# A target band gap among films with (11-20) faces that contain selenium

Which of 12 films with (11-20) faces that contain selenium has a band gap of 1.649 eV, within 0.100 eV? We calculate the band gap one candidate at a time with PBE in VASP 6.6.1. The candidates and their mean nearest-neighbour distance, as found in earlier calculations, are these:

| candidate | crystal structure | film | mean nearest-neighbour distance (Å) |
|---|---|---|---|
| Cd2TeSe(11-20) | P3m1 | 6.8 Å | 2.684 |
| Mg5Se2S3(11-20) | R3m | 6.2 Å | 2.432 |
| Zn5SeS4(11-20) | R3m | 7.8 Å | 2.313 |
| ZnSe(11-20) | wurtzite | 4.0 Å | 2.399 |
| Mg4TeSe3(11-20) | R3m | 8.7 Å | 2.566 |
| Mg3Se2S(11-20) | P3m1 | 4.2 Å | 2.443 |
| MgZn4SeS4(11-20) | R3m | 5.9 Å | 2.326 |
| Fe2TeSe(11-20) | P-6m2 | 4.0 Å | 2.493 |
| HgCdSe2(11-20) | P3m1 | 8.8 Å | 2.637 |
| SrSnSe2(11-20) | R-3m | 8.8 Å | 2.847 |
| Cd5Se4S(11-20) | R3m | 8.7 Å | 2.597 |
| PdTeSe(11-20) | P3m1 | 9.8 Å | 2.534 |

We choose candidates with one rule in mind: in earlier results for films with (11-20) faces that contain selenium, those with a larger mean nearest-neighbour distance mostly had a smaller band gap. The first candidate is Mg3Se2S(11-20), with a band gap of 3.179 eV. The value is above the target. A larger mean nearest-neighbour distance is therefore sought, and Cd2TeSe(11-20) (2.684 Å) is calculated next, giving 1.653 eV. This is the crystal we were looking for, so the search ends here.